BaClF (P4/nmm): finding the share of F replaced by H that gives the wanted volume per atom

The task: find the share of F replaced by H at which BaClF (P4/nmm) has a volume per atom of 23.450 Å³, within 0.006 Å³. We use PET-MAD-S 1.6 in UPET for each run. Keep the available settings in mind. They are 0, 25, 50, 75 and 100 %, and nothing in between.

First run: at 50 %, we get 23.377 Å³. We are below the target, but one run gives no direction. The second run, at 0 %, gives 23.453 Å³. Good, that is within the tolerance. No more runs are needed. Between the runs, interpolation gives about 2.0 % for exactly 23.450 Å³.